From a set of 12 crystals of space group Imm2, a crystal with a volume per atom of 30.613 Å³ is sought, with a tolerance of 0.600 Å³. The volume per atom is computed for one candidate at a time using LDA in SIESTA. The mean atomic mass is already known for each candidate and is listed in the following table.

```
candidate   mean atomic mass (u)
ZnCd2Hg2S5                 85.17
VMoSn2O8                   42.69
Ge5C                       62.53
CoNiPtSi6                  53.47
W3MoSe2S6                  83.15
GaIn4As4P                  85.97
AlGaInSb3                  96.13
TiMo3S8                    49.35
Ga3Sb2P                    80.61
GeC                        42.32
ZrTaNbN3                   67.85
TaW3Te8                   146.11
```

The selection of candidates is guided by earlier results for crystals of space group Imm2, in which a higher mean atomic mass mostly goes with a larger volume per atom.

Starting with ZnCd2Hg2S5, the result obtained is 23.275 Å³. Since the result falls short of the target, the next candidate should have a higher mean atomic mass. AlGaInSb3, at 96.13 u, is selected and yields 30.231 Å³. This is the crystal that was sought, and the search concludes here.